Adjusting the transverse strain of GaInSb2 (P3m1) by strain along [1-100] under uniaxial stress

We want to find the strain along [1-100] under uniaxial stress at which the transverse strain of GaInSb2 (P3m1) comes to 0.34 %, to within 0.07 %, and use PBE calculations in GPAW 26.7.0 for this purpose. It is worth keeping in mind that the runs are limited to a fixed set of settings, namely -3, -1.5, +1.5 and +3 %.

A first calculation at +1.5 % yields -0.36 %.

As a crystal that is stretched in one direction usually shrinks across it, and the present value is too low, the search moves towards -3 %. With this setting we obtain 0.77 %.

The linear estimate from the last two runs is about -1.3 %. The nearest available setting is -1.5 %, and there the value is 0.38 %.

This result is close enough to the target of 0.34 %, and the search stops after three runs.